# Which biaxial strain in the (0001) plane brings MoS2 (P6_3/mmc) to the desired density

The task was to determine the biaxial strain in the (0001) plane that brings the density of MoS2 (P6_3/mmc) to 5.223 g/cm³ within 0.010 g/cm³. I used PBE+D3(BJ) in GPAW for this. Only the settings -1, 0, +1 and +2 % can be run, and no values in between.

The calculation at 0 %, the first of the series, gave 5.134 g/cm³. It is known that stretching a crystal usually lowers its density. As the value was too low, the next run used -1 %, and the result was 5.220 g/cm³. With this result the target is met within the tolerance, after two runs.